The question is this. At which strain along [010] under uniaxial stress does the volume per atom of TiTaSiGe (Pmm2) reach 15.89 Å³, within 0.01 Å³? Calculations with r2SCAN in VASP will answer it. The choice of setting is limited. A run can be made at -2, -1, 0, +1 and +2 % only.

At 0 %, the starting point, the value is 15.84 Å³.

The current value is too low. We recall that stretching a crystal usually gives it more volume. This points to +1 % as the next setting, and the calculation gives 15.89 Å³. That value falls within the tolerance, and the search stops here.